To find where the density of Y (hcp) comes to 4.434 g/cm³, within 0.004 g/cm³, we vary the biaxial strain in the (0001) plane and calculate each setting with PET-OMat-S in UPET. Only the settings 0, +0.5, +1 and +1.5 % are available for calculation.

The search opens at 0 % with a result of 4.494 g/cm³.

So far the result is too high, and physics points the way: stretching a crystal usually lowers its density. The search therefore tries +0.5 % and obtains 4.465 g/cm³.

Fitting a straight line to the last two runs, we expect the target at about +1.03 %. The run at +1 %, the nearest setting, returns 4.436 g/cm³.

The value falls inside the tolerance around the target, which ends the search after three runs.

The table that follows brings the runs together in the order in which we performed them.

\begin{tabular}{lr}
\hline
strain (\%) & density (g/cm³) \\
\hline
0 & 4.494 \\
0.5 & 4.465 \\
1 & 4.436 \\
\hline
\end{tabular}